Target: transverse strain of SiGe2SnO8 (C2/m) equal to -0.29 %, within 0.03 %. The strain along [001] under uniaxial stress needed is found from rigid-ion Morse calculations in LAMMPS. No settings other than -1, -0.5, +0.5 and +1 % can be run.

Run 1, at -1 %: 0.29 %. Result so far: too high. It is known that a crystal that is stretched in one direction usually shrinks across it. Accordingly, +0.5 % was run next and gave -0.14 %. A straight line through the last two runs reaches the target at about +1.02 %. The nearest available setting, +1 %, gives -0.28 %. The result lies within the tolerance of the target, so the search was ended after three runs.